**Finding the biaxial strain in the (0001) plane at which AlGaInP3 (P3m1) reaches a target minimum direct gap**

The aim is the biaxial strain in the (0001) plane that brings the minimum direct gap of AlGaInP3 (P3m1) to 2.393 eV, within 0.020 eV. Calculations with TASK in GPAW answer this. Before the calculations, each structure was relaxed with PBEsol. Computations were restricted to -2, -1, 0, +1 and +2 %.

The first run, at 0 %, gives 2.183 eV. This falls short of the target, and a single point does not show which way to move. A run at +2 % gives 1.952 eV.

A straight line through the last two runs reaches the target at about −1.8 %. The nearest available setting, −2 %, gives 2.384 eV. The target of 2.393 eV is thus met within tolerance, after three runs.